Dependence of the volume per atom of GeC (wurtzite) on pressure

At which pressure does GeC (wurtzite) attain a volume per atom of 11.805 Å³, within 0.010 Å³? The question was addressed by a series of PBEsol calculations in GPAW 26.7.0. Calculations are available only at 0, 1.5, 3 and 4.5 GPa.

An initial calculation at 0 GPa resulted in 11.985 Å³. As the result is too high and pressure lowers the volume per atom, the search was moved accordingly. With 1.5 GPa, 11.894 Å³ was obtained. Joining the last two results by a straight line puts the target at roughly 3.0 GPa. At 3 GPa, the nearest available setting, the result was 11.805 Å³. The target of 11.805 Å³ is thereby met within the tolerance, and the search was stopped.